**Screening crystals that contain calcium for a given effective hole mass**

This entry searches 13 crystals that contain calcium for one with an effective hole mass of 1.06 mₑ, within 0.07 mₑ. Candidates are calculated one by one with LDA in GPAW 26.7.0. Known band gap, taken from earlier calculations, per candidate:

| candidate | band gap (eV) |
|---|---|
| SrCaZnN2 (Cmcm) | 0.90 |
| Ca4SiBr4 (P-43m) | 0.44 |
| CaZnO2 (P-4m2) | 1.75 |
| CaMgSe2 (P4/mmm) | 1.23 |
| Ca3ZnO4 (Pm-3m) | 1.24 |
| Ca2MgCd3Sb4 (Cm) | 0.31 |
| CaMg2C3N6 (C2/m) | 3.63 |
| CaLiP (P-62m) | 1.20 |
| SrCa3Zn2W2O12 (P1) | 3.02 |
| Ca2TaAlO6 (I4/m) | 4.02 |
| BaCaHf2O6 (P4mm) | 3.37 |
| Ca2ZrPbO6 (P4/mmm) | 2.37 |
| SrCaMg4Sb4 (C2/m) | 0.76 |

Trend for crystals that contain calcium: larger band gap, mostly larger effective hole mass. Used to guide the search.

Run 1 is Ca2TaAlO6. Its effective hole mass comes out as 1.89 mₑ. That is too high. So the next candidate has a smaller band gap: Ca2ZrPbO6, with 2.37 eV. It gives 0.75 mₑ. A straight line through the last two points meets the target near a band gap of 2.82 eV. Among those left, SrCa3Zn2W2O12 is nearest with 3.02 eV. Its result is 0.81 mₑ. Too low. Next is a crystal with a larger band gap, CaMg2C3N6 at 3.63 eV. Result: 1.03 mₑ. That matches 1.06 mₑ. Search done after four runs.